## Searching among crystals of space group P4/mmm for a chosen bulk modulus

Which of 14 crystals of space group P4/mmm has a bulk modulus of 63 GPa, within 5 GPa? We answer this by calculating candidates one by one with SevenNet-l3i5 in SevenNet. We begin from the mean nearest-neighbour distance of each candidate, known from earlier calculations and shown in the table below.

| candidate | mean nearest-neighbour distance (Å) |
|---|---|
| TiTaC2 | 2.20 |
| Ba2TiRuO6 | 2.18 |
| Sr2NbAlO6 | 2.10 |
| Mg2ZnCdO4 | 2.23 |
| ScAlSb2 | 2.93 |
| Sr3Fe2CoO6 | 2.18 |
| ZrNbPb2O6 | 2.23 |
| Sr2TaFeO6 | 2.13 |
| ZnGaCu2 | 2.63 |
| Ba2CdHgO4 | 2.26 |
| Mg6TeSe2S3 | 2.66 |
| KRu2BiO6 | 2.13 |
| TiGaCu6 | 2.59 |
| Mn6GeSn | 2.62 |

For crystals of space group P4/mmm, a larger mean nearest-neighbour distance mostly goes with a lower bulk modulus, as earlier results show. We use this to choose among the candidates.

The first candidate is TiGaCu6, and its bulk modulus comes out as 137 GPa.

The result is too high. Following the rule of thumb, we pick ScAlSb2, which has a larger mean nearest-neighbour distance of 2.93 Å, and obtain 53 GPa.

Since the result is too low, we move to ZnGaCu2, whose mean nearest-neighbour distance of 2.63 Å is smaller. Its result is 111 GPa.

The value lies above the target, so the next candidate should have a larger mean nearest-neighbour distance. We choose Mg6TeSe2S3 (2.66 Å) and obtain 64 GPa.

This is the crystal we wanted, and the search ended after four runs.